Which of these 9 films that contain arsenic has an ionisation energy of 6.179 eV, within 0.030 eV? I calculated the ionisation energy with PBE0@PBE in GPAW, one candidate at a time. All structures come from an earlier relaxation with r2SCAN. From earlier calculations I have the band gap for every candidate:

```
candidate,crystal structure,film,band gap (eV)
Ga3AlAs4(11-20),P3m1,4.0 Å,3.273
Ga3As2P(100),I-4m2,10.0 Å,2.149
Al2GaSb2As(010),Imm2,19.1 Å,1.765
BaCdAsF(100),P4/nmm,6.6 Å,1.966
Al3SbAs2(110),–,"12 Å, Sb at the surface",1.706
AlIn2AsP2(010),Cm,8.2 Å,2.704
Al2GaAs3(11-20),P3m1,6.0 Å,1.647
In2AsP(11-20),P3m1,4.2 Å,3.251
AlAs(110),zinc blende,12.1 Å,2.331
```

For films that contain arsenic, earlier results point to a pattern: a larger band gap usually comes with a higher ionisation energy. That is what I went by here.

The first candidate is Al3SbAs2(110), and its ionisation energy comes out as 5.451 eV.

Too low. I moved to AlAs(110), whose band gap is larger at 2.331 eV, and got 6.103 eV.

That is too low, so next is a crystal with a larger band gap: AlIn2AsP2(010), with 2.704 eV. It gives 6.040 eV.

AlIn2AsP2(010) broke the rule of thumb, moving away from the target, so band gap is only a rough guide. The search continued. Since the result is below the target, I picked In2AsP(11-20), with a larger band gap of 3.251 eV. Its result is 6.197 eV.

This crystal fits the target within the tolerance, and I stopped the search after four runs.